The aim was to find the strain along [0001] under uniaxial stress at which the minimum direct gap of Zn4TeSeS2 (P3m1) reached 1.23 eV, within 0.02 eV. Each run was an HSE06@PBE calculation in GPAW. All crystal structures came from an earlier relaxation with r2SCAN. Only -2, -1, 0, +1 and +2 % were available as settings for the runs.

The first run, at 0 %, gave 1.11 eV.

Since the result was too low and a single run did not show the direction, -2 % was tried next. The value there was 1.24 eV.

Since this lay within the tolerance, the search was complete.